**Band gap across crystals of space group I4/mmm that contain oxygen: search for a target value**

This search looks for a crystal with a band gap of 2.16 eV, within 0.08 eV, among 9 crystals of space group I4/mmm that contain oxygen. Each candidate in turn gets a revTPSS calculation in VASP 6.6.1. From earlier calculations, the volume per atom of every candidate is already known:

```
candidate   volume per atom (Å³)
Rb2Li2Br2O                 24.68
Mg3Zn2O5                    9.61
Ca2GeO4                    11.83
Sr2ZrO4                    15.62
Cs2Rb2Br2O                 42.05
Rb2K2Br2O                  34.40
Sr2PbO4                    16.59
Sr2SiO4                    12.14
Sr2SnO4                    15.08
```

The search draws on earlier results for crystals of space group I4/mmm that contain oxygen, which show that a larger volume per atom mostly comes with a smaller band gap.

First, we calculate Sr2ZrO4 and obtain 3.26 eV.

To bring the result down toward the target, we choose a larger volume per atom: Rb2K2Br2O with 34.40 Å³, giving 1.26 eV.

The last two results suggest, by a linear estimate, a volume per atom of about 25.95 Å³, so the next candidate is Rb2Li2Br2O (24.68 Å³). Its result is 2.22 eV.

That identifies the crystal in question, which ends the search after three runs.